### Adjusting thickness of a film with (110) faces to reach a target electron affinity in MgHgTe2 (I-42d)

For MgHgTe2 (I-42d), the thickness of a film with (110) faces is sought at which the electron affinity equals 3.920 eV to within 0.020 eV. The electron affinity is calculated with PBEsol using the unnamed plane-wave code. Only the settings 6.8, 9.1, 11.4 and 13.7 Å were available for the calculations.

Starting at 13.7 Å, the calculation yielded 4.086 eV. Because the first run was made at the extreme setting and its result was too high, the search can proceed in one direction only. The run at 11.4 Å followed and gave 3.996 eV. The direction was correct but the step too small. Continuing to 9.1 Å gave 3.920 eV. This result falls within the accepted tolerance around the target of 3.920 eV. No further setting was tested.